# Picking out one of the crystals that contain palladium by its density

This search asks which of 11 crystals that contain palladium reaches a density of 11.108 g/cm³, within 0.200 g/cm³. We use PBEsol in VASP and calculate one candidate at a time. The mean atomic mass is already known for every candidate and is listed in the table below.

```
candidate           mean atomic mass (u)
Fe5Co3Pd2 (P4/mmm)                    67
AlFe4Pd2Bi (R3m)                      84
Co6PdPtSi8 (R3)                       55
Cd3Pd3Bi2 (Pm)                       134
Rb2AgPdF6 (Fm-3m)                     50
CuAuPdSn (P3m1)                      121
NaYPd10 (P6/mmm)                      98
Ni3PdB2 (Pm)                          51
Ni3PdSiGe3 (Pm)                       66
GdPd (Cmcm)                          132
K2PdPbO4 (I-4m2)                      57
```

For crystals that contain palladium, earlier results show that the mean atomic mass and the density mostly rise together, so that a higher mean atomic mass goes with a higher density. We used this trend to pick the next candidate.

First we calculate Ni3PdSiGe3, which gives 8.126 g/cm³.

This is too low, so we next take a crystal with a higher mean atomic mass: CuAuPdSn, whose mean atomic mass is 121 u. It gives 11.052 g/cm³.

With this result the crystal meets the requirement, and the search stops.